Finding the strain along [1-100] under uniaxial stress that gives Zn3CdS4 (P3m1) the wanted density

Our goal here: a density of 4.217 g/cm³ for Zn3CdS4 (P3m1), within 0.004 g/cm³, by choosing the right strain along [1-100] under uniaxial stress. All runs are done with PET-OMat-S in UPET 0.3.1. Calculations are limited to this set: -2.4, -1.2, 0, +1.2 and +2.4 %.

At 0 %, our first calculation gives 4.196 g/cm³. The result so far is too low. Since stretching a crystal usually lowers its density, the next run uses −2.4 %, which gives 4.238 g/cm³. Fitting a straight line to the last two points gives about −1.2 %. The closest setting we can use is −1.2 %, with a result of 4.216 g/cm³. That is close enough to 4.217 g/cm³, and the search ends after three runs.